Picking from films that contain sulfur the crystal closest to a target ionisation energy

Target: an ionisation energy of 4.934 eV, give or take 0.050 eV. Candidates: 12 films that contain sulfur. Method: LDA in SIESTA 5.4.2, one crystal per run. Known band gaps of the candidates, from earlier calculations:

```
candidate       crystal structure                    film  band gap (eV)
Zn2SeS(11-20)                 R3m                   7.9 Å           2.45
PdS2(010)                    Pbca                   5.6 Å           0.57
CaSO4(001)                   Cmcm                  14.0 Å           5.83
Y3P3S2O10(100)                  –  10 Å, S at the surface           2.62
Mg4Se3S(11-20)                R3m                   6.2 Å           2.70
CdHgSeS(11-20)               P3m1                   8.5 Å           1.43
Ge2TeS(11-20)                 R3m                  10.0 Å           0.59
Ge5S4O6(0001)                   –  10 Å, S at the surface           1.28
Li2S(11-20)              P6_3/mmc                   9.7 Å           3.01
MgZn2S3(010)                   Cc                  17.2 Å           2.82
Cd2SeS(100)                Pmn2_1                   6.2 Å           2.06
MgCdTeS(11-20)                R3m                   4.3 Å           2.69
```

In earlier results for films that contain sulfur, band gap and ionisation energy mostly rise together: a larger band gap, a higher ionisation energy. That tells us where to look.

The first crystal calculated is CaSO4(001). Result: 7.195 eV.

Since that is too high, we pick a crystal with a smaller band gap, namely Ge2TeS(11-20) at 0.59 eV. It gives 4.867 eV.

The value falls short. A larger band gap should help, so Ge5S4O6(0001), at 1.28 eV. It gives 5.519 eV.

After three runs, the search ends without a match. The rule behind the search, together with the results, puts the band gap of the wanted crystal between 0.59 eV and 1.28 eV, and no candidate we have not yet tried lies in that interval. The nearest result was for Ge2TeS(11-20), with 4.867 eV.